The target was a static permittivity of 6.3 for KAlSiO4 (P6_3), within 0.1, reached by varying the biaxial strain in the (0001) plane. The calculations used PBEsol in VASP. Runs were possible only at -2, -1, 0 and +1 %.

The search started at 0 %, which gave 6.8. One run above the target left the direction open, so the next was made at −1 %. It gave 6.3. This was within the tolerance, and the search for 6.3 ended after two runs.